**Screening of crystals that contain indium for a target effective hole mass**

Among 10 crystals that contain indium, a crystal with an effective hole mass of 0.324 mₑ within 0.060 mₑ is sought. The effective hole mass is calculated for one candidate at a time, with r2SCAN in VASP. The calculations were performed on structures relaxed in advance with PBEsol. Listed below is the band gap of every candidate, as known from earlier calculations.

| candidate | structure | band gap (eV) |
|---|---|---|
| GaInO3 | P6_3/mmc | 2.17 |
| In2PBr | Pmn2_1 | 1.17 |
| AlIn2AsP2 | I-4m2 | 1.42 |
| LiInTe2 | P3m1 | 0.36 |
| GaInSeS | Pm | 1.14 |
| GaInBi2O6 | P-6m2 | 1.64 |
| Al3Ga4InSb8 | P1 | 0.49 |
| ScZnInO4 | R3m | 2.36 |
| Al3Ga2InAs3P3 | Cm | 1.76 |
| Sc2GaInN4 | R-3m | 2.13 |

A trend is known from earlier results for crystals that contain indium: a larger band gap mostly goes with a larger effective hole mass. It is applied here to guide the choice.

The first candidate is GaInBi2O6, with a calculated effective hole mass of 1.314 mₑ. As the last value lies above the target, Al3Ga4InSb8, with a smaller band gap of 0.49 eV, follows. It yields 0.134 mₑ. A larger band gap is sought because the last value is too low. The candidate GaInSeS (1.14 eV) is taken and gives 0.452 mₑ. For the target of 0.324 mₑ, the band gap of the wanted crystal is placed between 0.49 eV and 1.14 eV by the results so far and the search rule. No remaining candidate was found in this range. Of the three runs made, the closest result was given by GaInSeS, at 0.452 mₑ.